Aim of this experiment: find the biaxial strain in the (0001) plane that brings the volume per atom of Zn2Hg3Te4Se (R3m) to 30.460 Å³ (tolerance 0.030 Å³). Method: PBEsol, as implemented in the unnamed code. The runs can only be carried out at the following settings: -1.5, -1, -0.5 and 0 %.

The starting point is -1.5 %, with a result of 30.105 Å³. Known from physics: stretching a crystal usually gives it more volume. With the current value too low, the search moves to -1 % and obtains 30.290 Å³. A straight line through the two latest points gives about -0.54 %. We run the nearest available setting, -0.5 %, and get 30.476 Å³. Since this value is within the tolerance, we stop here, after three runs.

For reference, all runs are collected in the following table in the order they were carried out.

| strain (%) | volume per atom (Å³) |
|---|---|
| -1.5 | 30.105 |
| -1 | 30.290 |
| -0.5 | 30.476 |